The aim is to find the biaxial strain in the (001) plane at which the volume per atom of Ni3PtSi3Ge (Pm) reaches 13.58 Å³, within 0.01 Å³. This is determined with PBE calculations in SIESTA. Runs are available at 0, +0.5, +1 and +1.5 % and at no intermediate or further settings.

The first calculation is done at 0 % and gives 13.46 Å³.

So far the result is too low. From physics, stretching a crystal usually gives it more volume. Accordingly, +1 % was run next, and it gave 13.58 Å³. This meets the target within the tolerance. The search stops here, with two runs made in total.